## Finding a crystal with a chosen minimum direct gap among crystals that contain cadmium

This section describes a search over 12 crystals that contain cadmium. The target is a minimum direct gap of 2.41 eV, with a tolerance of 0.10 eV, and each minimum direct gap is computed with HSE06@PBE in GPAW, one candidate at a time. All structures used here were first relaxed with PBE.

We start from the known mean atomic mass of each candidate, listed here.

```
candidate   structure  mean atomic mass (u)
HfAl2CdO6       P-3m1                 44.09
Zn3CdTe2S2      P-4m2                 78.48
Ba2CdB6O12        R-3                 30.66
Mg2Cd3Te4S         Cm                 92.83
Cd3HgSe2S2       Pmm2                 94.99
Cs4CdHgTe2       R-3m                137.48
MgCd2Te3         P3m1                105.32
HfCdO3           C2/m                 67.78
Cd2PbF6        I4/mmm                 60.67
AlInCdO4         Imma                 45.46
HfCdO3            R32                 67.78
CsCdI2Cl         Pmmm                106.91
```

In crystals that contain cadmium, as earlier results show, the minimum direct gap mostly decreases as the mean atomic mass becomes higher. This served as our guide in the search.

For AlInCdO4, the first candidate, the calculated minimum direct gap is 2.87 eV.

To bring the value down, we take Cd2PbF6, which has a higher mean atomic mass (60.67 u). This gives 4.87 eV.

Here the result for Cd2PbF6 went against the trend in mean atomic mass, moving away from the target. We take this into account and continue. Since the value is too high, the next choice is CsCdI2Cl, with a higher mean atomic mass of 106.91 u. Its result is 2.57 eV.

The result is above the target. We therefore pick Cs4CdHgTe2, whose mean atomic mass is higher at 137.48 u, and obtain 2.37 eV.

This crystal is the one the search was after. Finding it took four runs in total.